Among 13 crystals that contain bromine, the aim is one with an effective hole mass of 1.164 mₑ, within 0.040 mₑ. Candidates are calculated one after another with PBEsol in VASP 6.6.1.

Previous calculations provide the minimum direct gap for all candidates, as follows:

\begin{tabular}{lrr}
\hline
candidate & structure & minimum direct gap (eV) \\
\hline
Li4BrCl3 & P4/mmm & 3.860 \\
Cs4Br3Cl & Im-3m & 4.543 \\
CsPbBr2Cl & P4/mmm & 1.482 \\
NaAgIBr & R3m & 1.903 \\
CsKPb2Br6 & P4/mmm & 1.448 \\
MgBrF & P6\_3/mmc & 3.855 \\
TiZnBr6 & R-3 & 1.236 \\
LaSc2S4Br & P4/mmm & 0.678 \\
Cs2IBrO6 & Cm & 3.082 \\
Na2LiBr2Cl & P3m1 & 4.281 \\
RbPbI2Br & Pmmm & 2.061 \\
CsSnBr3 & Pnma & 2.398 \\
KSr2AsBr2 & P-6m2 & 0.576 \\
\hline
\end{tabular}

Earlier results for crystals that contain bromine show that those with a larger minimum direct gap mostly have a larger effective hole mass. I used this to choose the candidates.

1. First candidate: KSr2AsBr2, giving 0.979 mₑ.
2. The result is below the target, so I took TiZnBr6, with a larger minimum direct gap of 1.236 eV. It gives 0.590 mₑ.
3. Contrary to expectation from minimum direct gap, the result for TiZnBr6 lies further from the target. The search continues with another candidate. Since the value is too low, the next choice is Cs2IBrO6, whose minimum direct gap is larger at 3.082 eV. The result is 1.175 mₑ.

So this crystal is the one that was wanted, and no further candidates need to be checked.